**Search over pressure for a wanted volume per atom of Y2BrNF2 (P-6m2)**

The question was which pressure gave Y2BrNF2 (P-6m2) a volume per atom of 16.602 Å³, within 0.040 Å³. It was answered with calculations using LDA in SIESTA. Only the settings 0, 1.5, 3 and 4.5 GPa were available for the runs.

The search began at 0 GPa, which gave 16.860 Å³. At this point the result was too high. It is known that pressure lowers the volume per atom. The search therefore moved to 3 GPa, which gave 16.363 Å³.

The last two runs, joined by a straight line, pointed to about 1.6 GPa. At 1.5 GPa, the closest available setting, the result was 16.608 Å³. This was within the tolerance of the target, and the search ended after three runs.

All runs were recorded in the following table in the sequence in which they were made.

<table>
<tr><th>pressure (GPa)</th><th>volume per atom (Å³)</th></tr>
<tr><td>0</td><td>16.860</td></tr>
<tr><td>3</td><td>16.363</td></tr>
<tr><td>1.5</td><td>16.608</td></tr>
</table>